The band gap we want: a search through crystals that contain bismuth

The task is to find, among 15 crystals that contain bismuth, one whose band gap is 2.62 eV, within 0.07 eV. I calculate candidates one by one with PBE+D3(BJ) in VASP. The formation energy of each candidate is known from earlier calculations and appears in the table below.

| candidate | structure | formation energy (eV/atom) |
|---|---|---|
| Bi4Sb4Te6Se5S | Pm | -0.275 |
| PbBi6Te10 | R-3m | -0.249 |
| Bi4Te3Se3 | Pm | -0.267 |
| BiSe | P-3m1 | -0.333 |
| BiSbAs2I2 | P-6m2 | 0.173 |
| Bi5SbTe5Se4 | P3m1 | -0.276 |
| LiAg2Bi | Heusler | -0.144 |
| Nb2Bi2Te3Se5 | Pm | -0.365 |
| Al2BiAs | R3m | -0.062 |
| BiSb3S6 | Cm | -0.371 |
| Bi4Sb4Te5Se7 | P2/m | -0.274 |
| BiSbN2F2 | C2/c | -0.760 |
| Bi2Te2O | P4/nmm | -0.505 |
| Bi7AsSe4 | P3m1 | -0.163 |
| BiClO | P4/nmm | -1.397 |

For crystals that contain bismuth, earlier results show the band gap mostly falling as the formation energy rises. I use this to pick the next candidate.

For Bi4Sb4Te6Se5S, the first candidate, the band gap comes out at 0.28 eV.

The value is too low. Next is BiClO, with a lower formation energy of -1.397 eV/atom, and it gives 2.65 eV.

This meets the target 2.62 eV within the tolerance, and the search ends with this crystal.